## The pressure that gives BeS (wurtzite) a chosen density

Runs with PBE in VASP determine the pressure at which BeS (wurtzite) has a density of 2.47 g/cm³, within 0.02 g/cm³. Runs are possible at 0, 5, 10 and 20 GPa only.

The search begins at 20 GPa, which yields 2.76 g/cm³. So far the result is too high, and pressure raises the density. The next run therefore uses 10 GPa and yields 2.57 g/cm³. The last two runs, joined by a straight line, point to about 4.7 GPa. The search takes 5 GPa, the nearest available, and obtains 2.47 g/cm³. This result is close enough to 2.47 g/cm³, and the search ends after three runs.

The table below lists every run described above, in the order of execution.

| pressure (GPa) | density (g/cm³) |
|---|---|
| 20 | 2.76 |
| 10 | 2.57 |
| 5 | 2.47 |